Which pressure gives Mg7MnAs4 (P-42m) a maximum atomic spin moment of 3.076 μB, within 0.020 μB? We find out by calculation with PBE in VASP. Only the settings 0, 1, 2 and 3 GPa are open to us.

First run: at 1 GPa, the result is 3.300 μB.
This value is too high. One run does not show which way to go. So a second run is made at 0 GPa, and it gives 3.379 μB.
Fitting a straight line to the last two runs gives about 3.8 GPa. So the next run is at 3 GPa. It gives 3.075 μB.
This falls within the tolerance. No further runs are needed.